### Search among crystals with the antifluorite structure for a given elastic constant C12

One candidate at a time, PBEsol calculations in Quantum ESPRESSO 7.5 are used to find which of 11 crystals with the antifluorite structure reaches an elastic constant C12 of 97 GPa, to within 4 GPa.

Earlier calculations give the formation energy of all candidates. They are collected in the following table.

```json
[
  {"candidate": "K2S", "formation energy (eV/atom)": -1.09},
  {"candidate": "Ti2Co", "formation energy (eV/atom)": -0.03},
  {"candidate": "Ga2Pt", "formation energy (eV/atom)": -0.58},
  {"candidate": "Na2S", "formation energy (eV/atom)": -1.07},
  {"candidate": "Ti2Ni", "formation energy (eV/atom)": 0.06},
  {"candidate": "Ag2O", "formation energy (eV/atom)": 0.23},
  {"candidate": "In2Pt", "formation energy (eV/atom)": -0.49},
  {"candidate": "Li2S", "formation energy (eV/atom)": -1.37},
  {"candidate": "In2Pd", "formation energy (eV/atom)": -0.42},
  {"candidate": "Fe2Ni", "formation energy (eV/atom)": 0.54},
  {"candidate": "Al2Ir", "formation energy (eV/atom)": -0.66}
]
```

Earlier results for crystals with the antifluorite structure show that those with a higher formation energy mostly have a higher elastic constant C12. This trend, which holds for crystals with the antifluorite structure, was used to guide the choice. The search begins with In2Pd, which gives 75 GPa. Too low. Next is Ti2Co, whose formation energy is higher (-0.03 eV/atom). Result: 100 GPa. With this result the search ends, since this crystal is the one being looked for.